Search over the biaxial strain in the (001) plane for a target density in Al2CoPt (P4/mmm)

Calculations with PBE (GPAW 26.7.0) are used to find the biaxial strain in the (001) plane that brings the density of Al2CoPt (P4/mmm) to 9.69 g/cm³, within 0.01 g/cm³. Calculations are available only at the following settings: -1, 0, +1 and +2 %.

The first run, at 0 %, gives 9.62 g/cm³. The result so far is too low. Given that stretching a crystal usually lowers its density, -1 % is chosen next and yields 9.69 g/cm³. The target of 9.69 g/cm³ is thus reached within tolerance after two runs.